Goal: among 11 crystals of space group P4/nmm, one with a volume per atom of 13.82 Å³, within 0.20 Å³. I run PBE+U in VASP on the candidates one after the other. The table below gives the mean atomic mass of each candidate, which I already had.

| candidate | mean atomic mass (u) |
|---|---|
| GdNiIrGe2 | 111 |
| LiMn2BiO4 | 49 |
| LiLaMnO4 | 38 |
| Mg3CrO5 | 23 |
| Ca2VO3F | 28 |
| Ba2VO3F | 56 |
| CsRbCo2F8 | 41 |
| VAg2GeO5 | 47 |
| FePb2O3F | 77 |
| Sr2VO3F | 42 |
| LiTmMnO4 | 42 |

Earlier results for crystals of space group P4/nmm show that those with a higher mean atomic mass mostly have a larger volume per atom. I use this to choose the next candidate.

First run: LiMn2BiO4, with a volume per atom of 14.77 Å³.

Too high. I moved to LiLaMnO4, whose mean atomic mass is lower (38 u), and got 12.01 Å³.

The linear estimate from the last two results is a mean atomic mass of about 45 u. The closest remaining candidate is VAg2GeO5, at 47 u, which gives 13.89 Å³.

Close enough to 13.82 Å³. This is the one.